## Finding the biaxial strain in the (100) plane at which ScAlN2 (P-4m2) attains a chosen basal-plane lattice thermal conductivity at 300 K

Using PET-OMat-S in UPET, I searched for the biaxial strain in the (100) plane at which the calculated basal-plane lattice thermal conductivity at 300 K of ScAlN2 (P-4m2) equals 95.7 W/(m K) to within 0.6 W/(m K). Calculations can be carried out only at the following settings: -0.75, 0, +0.75 and +1.5 %.

The first run, at 0 %, gave 99.8 W/(m K). With the result above the target and no direction yet known, I tried +1.5 % next, which gave 90.5 W/(m K). A straight line through the last two runs reaches the target at about +0.66 %. The nearest available setting is +0.75 %, which gave 95.5 W/(m K). This lies within the tolerance around the target of 95.7 W/(m K), so I ended the search after three runs.